## Screening of crystals that contain gallium for a target Debye temperature

Which of 8 crystals that contain gallium has a Debye temperature of 211 K within 8 K? Candidates are calculated one after the other with PET-OMAD-S in UPET.

The mean atomic mass of each candidate is already known and is listed below.

| candidate | structure | mean atomic mass (u) |
|---|---|---|
| Al4Ga2As3N3 | P3m1 | 43 |
| GaAuSnS4 | I-4 | 73 |
| Ga6Sb3AsP2 | Pmm2 | 77 |
| Ga7Sb3As4 | R3 | 82 |
| GaInSe2 | R-3m | 86 |
| Ga2AsN | P-4m2 | 57 |
| Y2AlGa3N6 | Cm | 42 |
| GaInAg2Te4 | I-4 | 114 |

The selection uses a trend from earlier results for crystals that contain gallium: where the mean atomic mass is higher, the Debye temperature is mostly lower.

The first candidate is Y2AlGa3N6. Its Debye temperature comes out as 474 K. Since the value is above the target, GaInAg2Te4 is chosen next for its higher mean atomic mass of 114 u. It yields 176 K. Too low. Moving to a lower mean atomic mass, the next run is Ga7Sb3As4 (mean atomic mass 82 u), with a result of 282 K. The result exceeds the target. The next candidate has a higher mean atomic mass: GaInSe2 (86 u), which gives 214 K. This crystal is the one sought, and the search ends.